Which of 14 crystals of space group Cm has a volume per atom of 26.337 Å³ (tolerance 0.600 Å³)? Candidates are evaluated sequentially with PBE in CP2K. Prior values of mean atomic mass for every candidate are given in the table below.

| candidate | mean atomic mass (u) |
|---|---|
| Si5Ge6Sn | 57.91 |
| Ga2In2BiP3 | 83.87 |
| Al3Sb2P | 59.24 |
| Al2GaIn3As3P3 | 65.49 |
| Al5InAs2P4 | 43.62 |
| MgGe2SnSb4 | 96.91 |
| Al5CoPt | 55.56 |
| Y2GaN3 | 48.26 |
| W2MoSi5Ge | 75.19 |
| Hf5PCN3 | 97.75 |
| Si6GeC5 | 25.10 |
| ZrSi3Ge2C2 | 43.10 |
| Sc2GaN3 | 33.61 |
| Ga3In3Sb5As | 103.11 |

For crystals of space group Cm, a larger volume per atom is mostly found together with a higher mean atomic mass, according to earlier results. Candidates are chosen accordingly. For Al2GaIn3As3P3, the first candidate, the calculated volume per atom is 25.167 Å³. The last value lies below the target. Moving to a higher mean atomic mass, W2MoSi5Ge (75.19 u) is calculated, and 13.930 Å³ is obtained. Contrary to the rule, the result for W2MoSi5Ge is further from the target. Mean atomic mass therefore does not fully control the result. Since the result is too low, Ga3In3Sb5As is chosen next for its higher mean atomic mass of 103.11 u, and it gives 32.309 Å³. From a linear fit to the last two results, the target corresponds to a mean atomic mass near 94.04 u. MgGe2SnSb4, at 96.91 u, is calculated next: 27.811 Å³. This is above the target, so the next candidate has a lower mean atomic mass: Ga2In2BiP3, with a mean atomic mass of 83.87 u. It gives 26.582 Å³. This crystal meets the criterion. The search ends after five runs.